## Finding the pressure that gives Al2AsP (R3m) the wanted band gap

At what pressure does Al2AsP (R3m) reach a band gap of 1.62 eV, within 0.01 eV? To find out, I run calculations with r2SCAN in GPAW 26.7.0. The setup allows runs at 0, 1.5, 3 and 6 GPa, with no settings in between or beyond these.

Starting at 0 GPa, the calculation gives 1.74 eV.
The value from the first run, taken at an end of the range, was too high. The settings left to try all lie on the same side of it. Of these, 1.5 GPa is next, with a result of 1.71 eV.
The straight line through the two latest points crosses the target at roughly 6.0 GPa. At 6 GPa, the nearest setting, the value is 1.62 eV.
That is close enough to the target of 1.62 eV, and the search stops after three runs.